### Finding the biaxial strain in the (001) plane that gives CdCu2SnO4 (C2/m) a chosen strain normal to the plane

The aim was to find the biaxial strain in the (001) plane that brings the strain normal to the plane of CdCu2SnO4 (C2/m) to −1.5 %, within 0.2 %. I calculated it with PBE in GPAW. Only the settings -1.5, -0.75, +0.75 and +1.5 % are open to calculation here.

My first run was at −0.75 %, and the result is 0.8 %. So far the value is too high. Since a crystal that is stretched in a plane usually gets thinner across it, I moved to +0.75 %, which gives −0.8 %.

Drawing a straight line through the last two points puts the target at about +1.41 %. At +1.5 %, the closest available setting, the result is −1.5 %. This is within the tolerance, so I ended the search here.